Goal: a maximum atomic spin moment of 1.3 μB, within 0.1 μB, among 8 films with (110) faces that contain ruthenium. The maximum atomic spin moment comes from PBEsol calculations in SIESTA 5.4.2, one candidate at a time.

For each candidate, the table below lists the density of states near the Fermi level from earlier calculations.

```
candidate          crystal structure                     film  DOS within 0.2 eV of the Fermi level (states/eV per atom)
Ta10CoRuMo8(110)                   –   9 Å, Ru at the surface                                                       0.80
Al4CoPtRu2(110)               P4/mmm                    4.2 Å                                                       1.07
Mn2RuSi(110)                   F-43m                    4.0 Å                                                       1.18
Ta2CoRu(110)                  P4/mmm                    6.4 Å                                                       0.83
FeRu2Si(110)                 Heusler                    6.3 Å                                                       0.95
Fe2Ni2Ru(110)                      –   8 Å, Ru at the surface                                                       1.10
CrRu2Si(110)                 Heusler                    8.3 Å                                                       0.92
Al6Co4Ni5Ru5(110)                  –  10 Å, Co at the surface                                                       0.94
```

The choice is guided by earlier results for films with (110) faces that contain ruthenium. In these, crystals with a higher density of states near the Fermi level mostly also have a larger maximum atomic spin moment. First candidate: FeRu2Si(110), with a maximum atomic spin moment of 3.0 μB. Since the value is too high, a lower density of states near the Fermi level is needed. Ta10CoRuMo8(110) has 0.80 states/eV per atom and gives 0.6 μB. The last two results, on a straight line, call for a density of states near the Fermi level near 0.84 states/eV per atom. Ta2CoRu(110) comes closest with 0.83 states/eV per atom and gives 1.0 μB. The result is below the target. I turn to a crystal with a higher density of states near the Fermi level, CrRu2Si(110) (0.92 states/eV per atom), which gives 2.4 μB. Summary after four runs: the search found no crystal. With 1.3 μB as the target, the search rule and the results in hand place the wanted density of states near the Fermi level between 0.83 states/eV per atom and 0.92 states/eV per atom, and no remaining candidate has a value there. The closest result was 1.0 μB, for Ta2CoRu(110).